Which of 14 crystals of space group R-3c has a band gap of 4.176 eV, within 0.200 eV? The band gap is calculated for one candidate at a time, with LDA in Quantum ESPRESSO. Before the calculations, all structures were relaxed with PBE. For all candidates, the mean atomic mass is known in advance. The values are as follows.

| candidate | mean atomic mass (u) |
|---|---|
| AlGaO3 | 28.94 |
| Al2O3 | 20.39 |
| Ga2O3 | 37.49 |
| AlInO3 | 37.96 |
| LaAlO3 | 42.78 |
| Ti2O3 | 28.75 |
| LaGaO3 | 51.33 |
| ZnWO3 | 59.44 |
| YAlO3 | 32.78 |
| GaBO3 | 25.71 |
| ScBO3 | 20.75 |
| AlBO3 | 17.16 |
| InBO3 | 34.73 |
| In2O3 | 55.53 |

Earlier results for crystals of space group R-3c suggest a rule. A higher mean atomic mass mostly comes with a smaller band gap. Candidates were chosen with this in mind.

AlBO3 is calculated first. Its band gap comes out as 5.639 eV. This is too high. A crystal with a higher mean atomic mass is next. This is Ti2O3, with a mean atomic mass of 28.75 u. It gives 0.000 eV. By a linear estimate, the target lies at a mean atomic mass of about 20.17 u. The nearest candidate left is Al2O3 (20.39 u). It gives 5.793 eV. A straight line through the two latest results points to a mean atomic mass near 22.72 u. ScBO3 has a mean atomic mass of 20.75 u, the closest among those left. The result is 4.040 eV. This crystal is therefore the one sought.